At which biaxial strain in the (111) plane does Hf2SiN4 (spinel) attain a density of 9.02 g/cm³, to within 0.02 g/cm³? This was determined from r2SCAN calculations performed with VASP. Calculations are available only at the following settings: 0, +1, +2 and +3 %.

We began at +2 %, which yields 8.88 g/cm³. It is known that stretching a crystal usually lowers its density. As the value so far was too low, the search moved to 0 %, where the result was 9.13 g/cm³. The straight line through the last two points meets the target at roughly +0.9 %. We therefore ran +1 %, the nearest available setting, and obtained 9.01 g/cm³. The result is within the tolerance, so no further runs were required.